At what biaxial strain in its plane is the film height of Sb2TeSe2 (single layer) equal to 6.80 Å, within 0.02 Å? SevenNet-0 calculations in SevenNet give the answer. Runs are possible only at the following settings: -1.6, -0.8, 0, +0.8 and +1.6 %.

At 0 % the result is 6.96 Å.

The value is above the target. With one run the direction is unknown, so a second run follows at −0.8 %. It gives 7.04 Å.

A linear estimate from the last two runs puts the target near +1.60 %. The closest setting, +1.6 %, gives 6.81 Å.

The result lies within the tolerance, so no further run is needed.

The table gives every run from this text in the order it was made.

| strain (%) | height (Å) |
|---|---|
| 0 | 6.96 |
| −0.8 | 7.04 |
| 1.6 | 6.81 |